At which biaxial strain in the (100) plane does the volume per atom of Ni4SiGe3 (Pm) reach 12.66 Å³, within 0.01 Å³? We answer this with PBEsol calculations in Quantum ESPRESSO. Runs are only possible at the settings -2.4, -1.6, -0.8 and 0 %.

Starting at 0 %, the result is 12.78 Å³.

Stretching a crystal usually gives it more volume. With the value so far too high, the search continues at -1.6 %, which yields 12.58 Å³.

A straight line through the last two runs reaches the target at about -0.96 %. The nearest available setting is -0.8 %, which gives 12.66 Å³.

The result lies within the tolerance, and the search ends after three runs.